The biaxial strain in the (0001) plane at which Zr2AlN (P6_3/mmc) reaches a target density

We look for the biaxial strain in the (0001) plane at which the density of Zr2AlN (P6_3/mmc) reaches 5.766 g/cm³ within 0.009 g/cm³, and answer this with PBEsol calculations in Quantum ESPRESSO. The available settings are 0, +0.8, +1.6 and +2.4 %, and no others.

The first run, at +0.8 %, gives 5.715 g/cm³. So far the result is too low, and stretching a crystal usually lowers its density. The search therefore continues with 0 % and obtains 5.772 g/cm³. With this value inside the tolerance, no further run is needed. By interpolation, we estimate that exactly 5.766 g/cm³ lies at about +0.084 %.